## Finding the share of Ga replaced by Sn at which Ga2O3 (C2/m) reaches a wanted lattice parameter c

This search targets a lattice parameter c of 5.88 Å (within 0.02 Å) for Ga2O3 (C2/m), varying the share of Ga replaced by Sn. All runs use PBEsol in VASP. Runs can be performed at 0, 8.33, 12.5 and 25 %, but not at any intermediate setting.

Starting at 0 %, we obtain 5.81 Å. Starting from an extreme setting, the first result came out too low. This leaves the settings on one side only, and the next run, with 12.5 %, yields 5.98 Å.

Fitting a straight line to the last two runs gives about 5.1 %. Running at 8.33 %, the nearest setting, yields 5.92 Å. Between the neighbouring settings 0 % and 8.33 % the result passes through 5.88 Å, yet neither run falls within the tolerance. Of the two, 8.33 % is closer, giving 5.92 Å. Interpolating linearly, we expect the target at roughly 5.3 %.